The lattice parameter c of GaP (R-3m) should come to 6.0056 Å, give or take 0.0500 Å. We vary the share of P replaced by N and compute the lattice parameter c with MACE-MPA-0 in MACE. Calculations exist for 0, 16.7, 83.3 and 100 % and for no other settings.

The first run, at 16.7 %, gives 6.6662 Å.

That is too high. We need a second point to see the trend and choose 100 %. The result is 5.8657 Å.

A linear estimate from the last two runs points to about 85 %. We run the nearest setting, 83.3 %, and get 5.9979 Å.

This is within the tolerance, so the search ends.